### Point defects in crystals that contain indium screened for a given defect formation energy

This search went through 11 point defects in crystals that contain indium to find one with a defect formation energy of 1.51 eV, within 0.30 eV, with the defect formation energy obtained for each candidate in turn from PBE calculations in the unnamed plane-wave code. The outward shift of the neighbours of each candidate was already known from earlier calculations and is listed below.

```
candidate    crystal structure                                                       defect  mean outward shift of neighbours (Å)
Sc3InN4                   C2/m                   Sc vacancy (site 1 of 4), cell of 31 atoms                                 0.164
YSc2InN4                   R3m                                  Y vacancy, cell of 31 atoms                                 0.135
Zn2InAgSe4                  Cm                                 In vacancy, cell of 31 atoms                                -0.283
AlGaIn2N4                   Pm                                 Al vacancy, cell of 31 atoms                                 0.331
LiInSnO4                Pmc2_1                                 Li vacancy, cell of 27 atoms                                 0.128
InSbTe3                    P-1                          Sb-on-In antisite, cell of 30 atoms                                -0.051
In4AsP3                  P-43m                                 As vacancy, cell of 31 atoms                                -0.262
GaInO3                     R-3                                  O vacancy, cell of 39 atoms                                -0.040
In2Ni3S2                  R-3m                                 Ni vacancy, cell of 27 atoms                                -0.199
Y2Sc3InN6                   Pm                    N vacancy (site 6 of 6), cell of 35 atoms                                 0.018
Ga2In2SbAs3                R3m  As-on-In antisite (next to 3 As and 1 Sb), cell of 32 atoms                                -0.020
```

Previous results for point defects in crystals that contain indium pointed to a higher defect formation energy in those with a larger outward shift of the neighbours, and this served as the guide for the search.

1. The N vacancy in Y2Sc3InN6 was taken first, and its defect formation energy came out at 2.88 eV.
2. With the result too high, we chose the Sb-on-In antisite in InSbTe3, whose outward shift of the neighbours of -0.051 Å was smaller. Its calculation gave 0.45 eV.
3. A linear estimate from the last two results placed the target near an outward shift of the neighbours of -0.021 Å. The closest remaining candidate was the As-on-In antisite in Ga2In2SbAs3 (-0.020 Å), which gave 1.38 eV.

This crystal met the requirement, and no further candidates were checked.